## Finding the strain along [0001] under uniaxial stress that gives HfN (NiAs type) a chosen mean nearest-neighbour distance

Task: find the strain along [0001] under uniaxial stress that gives HfN (NiAs type) a mean nearest-neighbour distance of 2.257 Å, within 0.001 Å. The answer comes from r2SCAN+rVV10 calculations done in the unnamed code. A run can be set up at -2.25, -1.5, -0.75 and 0 %, but not at any other setting.

At 0 %, the first value is 2.261 Å. So far the result is too high. It is known that stretching a crystal usually moves its atoms apart. This points to -0.75 % as the next setting, which gives 2.257 Å. This is within the tolerance, and the search ends after two runs.